This section looks for one among 14 crystals of four elements with an effective electron mass of 1.43 mₑ, within 0.05 mₑ. Candidates are calculated one at a time with PBEsol in GPAW 26.7.0. Below, the band gap of each candidate is given. All values stem from earlier calculations.

| candidate | band gap (eV) |
|---|---|
| Ba2Zr2Ti3O12 (R-3) | 2.942 |
| Mg3Pb3Se2S4 (Cm) | 0.844 |
| K2TeOF4 (Cmcm) | 4.903 |
| HfZn4SnO8 (F-43m) | 1.000 |
| In8SiGeO16 (P-1) | 1.086 |
| TaPb2BiO6 (C2/m) | 1.578 |
| SrCdAsF (P4/nmm) | 0.911 |
| MgZn2CdO4 (Amm2) | 0.658 |
| Cs4SnPb3F12 (Im-3m) | 2.069 |
| Mg6Zn2Te7Se (Imm2) | 0.512 |
| CsBaI2Cl (Pmmm) | 3.456 |
| Ba3SrSn4O8 (P1) | 1.464 |
| Sc2TaNbO8 (P1) | 2.727 |
| NaInICl (P4/mmm) | 0.759 |

Earlier work on crystals of four elements gives a rule. A larger band gap mostly means a larger effective electron mass. The search follows this rule. The first candidate is Mg6Zn2Te7Se. Its effective electron mass comes out as 0.27 mₑ. The value is too low. So the search moves to a larger band gap. The next candidate is Sc2TaNbO8 (2.727 eV), which gives 1.42 mₑ. This crystal is the one sought. The search took two runs.